The search covers 9 crystals of space group Cm and seeks a bulk modulus of 114.4 GPa, within 7.0 GPa, using MACE-MPA-0 in MACE 0.3.16 for one candidate after another. Earlier calculations provide the volume per atom of every candidate. The table shows these values.

| candidate | volume per atom (Å³) |
|---|---|
| Ta3Nb3As2P4 | 16.16 |
| ZrSi4Ge2SnO16 | 9.58 |
| Al5CoNi | 13.82 |
| Mg2InAgSe4 | 28.09 |
| Al2Ga3Sb3As2 | 27.09 |
| Sc2AlGaIn2N6 | 13.81 |
| In2GeSnO7 | 14.33 |
| ZnCdGe2O4 | 16.06 |
| Zn3HgTeS3 | 23.93 |

Among crystals of space group Cm, a larger volume per atom mostly goes with a lower bulk modulus, according to earlier results. The search uses this to choose candidates.

A calculation for Sc2AlGaIn2N6, the first candidate, gives a bulk modulus of 129.4 GPa.

Too high. A candidate with a larger volume per atom follows, namely In2GeSnO7 at 14.33 Å³, and yields 98.2 GPa.

That is too low, so the next candidate has a smaller volume per atom: Al5CoNi, with a volume per atom of 13.82 Å³. It gives 113.8 GPa.

The crystal therefore fits the target, which ends the search.